## Finding a crystal with a given bulk modulus among crystals of two elements

Using UPET with PET-OMAD-S, the bulk modulus was computed candidate by candidate to find which of 11 crystals of two elements comes to 66.69 GPa within 7.00 GPa. Earlier calculations provide the volume per atom of each candidate, as given in the table below.

| candidate | volume per atom (Å³) |
|---|---|
| BaHg (CsCl type) | 34.349 |
| Si3Sn (R3m) | 23.284 |
| RhBi (NiAs type) | 20.552 |
| NiCu3 (P-6m2) | 11.027 |
| TaPd5 (C2/m) | 14.799 |
| TlCl (rock salt) | 31.712 |
| SiO2 (P4_32_12) | 14.845 |
| OsRe (Pmma) | 14.199 |
| Si9C (I-4m2) | 17.775 |
| TiRu (CsCl type) | 14.105 |
| Ca2Si (Pnma) | 26.515 |

In earlier results for crystals of two elements, a larger volume per atom usually came with a lower bulk modulus. Candidates were selected with this in mind.

The first candidate is Ca2Si, with a calculated bulk modulus of 37.16 GPa. Since the value falls short, a candidate with a smaller volume per atom comes next. That is RhBi (20.552 Å³), which gives 126.14 GPa. Joining the last two results by a straight line gives an estimated volume per atom of about 24.536 Å³, and Si3Sn, with 23.284 Å³, is the closest candidate left. Its result is 69.59 GPa. The search thus ends with this crystal, which meets the target within the tolerance.